Our target is a lattice parameter c of 17.558 Å for Fe2Ni5 (Immm), within 0.003 Å. We vary the share of Ni replaced by Co and calculate each setting with MACE-MPA-0 in MACE. At present the workflow accepts just the settings 0, 4, 10 and 20 %.

We start at 20 % and get 17.515 Å. Because the first run starts at the end of the available range and falls short of the target, the search continues only on the remaining side. Setting 4 % follows and yields 17.570 Å. By a linear estimate, the target lies at about 7.5 %. The run at 10 %, the nearest available setting, gives 17.557 Å. This is within the tolerance, so the search ends.